## The strain normal to the plane of AlBP2 (P3m1) as a function of biaxial strain in the (11-20) plane

At which biaxial strain in the (11-20) plane does AlBP2 (P3m1) reach a strain normal to the plane of -0.22 %, within 0.05 %? We answer this with PBEsol calculations in Quantum ESPRESSO. Any run has to use one of -1, -0.5, +0.5 and +1 %.

A first run at -1 % returns 0.51 %.

It is known that a crystal that is stretched in a plane usually gets thinner across it. As the current value is too high, the search moves to -0.5 % and obtains 0.24 %.

Next, a linear estimate: about +0.35 %. The nearest available setting is +0.5 %, and it gives -0.23 %.

Since this falls within the tolerance, no further run is needed.